## A target maximum zone-centre phonon frequency without LO shift among crystals of space group P3m1

We search 13 crystals of space group P3m1 for a maximum zone-centre phonon frequency without LO shift of 395 cm⁻¹, within 20 cm⁻¹. Candidates are calculated one by one with PBEsol in VASP 6.6.1.

The table gives the known mean atomic mass of each candidate.

```
candidate	mean atomic mass (u)
Li2ICl	44.06
Al3NiPt	66.94
Al3NiIrRu	72.15
InB2N3	29.74
ScGa2InN4	44.41
TiMoCN	42.46
InCuSe2	84.08
Al6Sb2AsP3	47.77
BaMg2AsP	58.37
Ga6Sb2AsP3	69.14
In6Sb2AsP3	91.69
Sr2SbCl	83.11
AgPt2Ru	149.78
```

Earlier results on crystals of space group P3m1 show mean atomic mass and maximum zone-centre phonon frequency without LO shift moving in opposite directions in most cases. So a higher mean atomic mass points to a lower maximum zone-centre phonon frequency without LO shift.

First comes Ga6Sb2AsP3, with a result of 358 cm⁻¹.

The result falls short of the target, so a lower mean atomic mass is needed. Al3NiPt has 66.94 u and gives 384 cm⁻¹.

This is the crystal we looked for.